Screening crystals of space group Cmmm by maximum zone-centre phonon frequency without LO shift

The question was which of 8 crystals of space group Cmmm reaches a maximum zone-centre phonon frequency without LO shift of 485 cm⁻¹ within 20 cm⁻¹, and we answered it by calculating one candidate at a time with PBE in VASP 6.6.1. The table below lists the volume per atom of each candidate, as known from earlier calculations.

| candidate | volume per atom (Å³) |
|---|---|
| BiSbO4 | 14.8 |
| NbSi | 15.9 |
| In3Ni2Au | 19.4 |
| HfNbO4 | 12.4 |
| FeCo2Ni | 11.1 |
| MgAg3 | 18.1 |
| ZrTiO4 | 11.9 |
| VWO4 | 10.9 |

Earlier results for crystals of space group Cmmm show that those with a larger volume per atom mostly have a lower maximum zone-centre phonon frequency without LO shift, which guides the choice among these candidates. For HfNbO4, the first candidate, the maximum zone-centre phonon frequency without LO shift is 731 cm⁻¹. The value is above the target, and the next candidate therefore has a larger volume per atom. For NbSi, with 15.9 Å³, the result is 395 cm⁻¹. A straight line through the last two results puts the target at a volume per atom of about 15.0 Å³. Of the remaining candidates, BiSbO4 (14.8 Å³) comes nearest, and it gives 664 cm⁻¹. Taken together, the results so far and the rule guiding the search place the wanted crystal at a volume per atom between 14.8 Å³ and 15.9 Å³, but none of the remaining untried candidates falls in that range. The closest result was that of NbSi, at 395 cm⁻¹, so the search ends here after three runs without a match.